Runs with PBE in SIESTA 5.4.2 are used to determine the thickness of a film with (110) faces at which InN (zinc blende) has a band gap of 0.392 eV, within 0.050 eV. Structural relaxation was carried out separately, with PBEsol, before these values were calculated. Runs can be carried out at 3.5, 7, 10.6 and 14.1 Å, and nowhere in between.

The first run, at 3.5 Å, gives 1.372 eV. With the first result too high at an end of the range, only one side of the settings was left to try. Setting 7 Å came next and yielded 0.732 eV. Still short of the target, though in the right direction. Going further, to 14.1 Å, gives 0.382 eV. That is close enough to the target of 0.392 eV, and the search stops after three runs.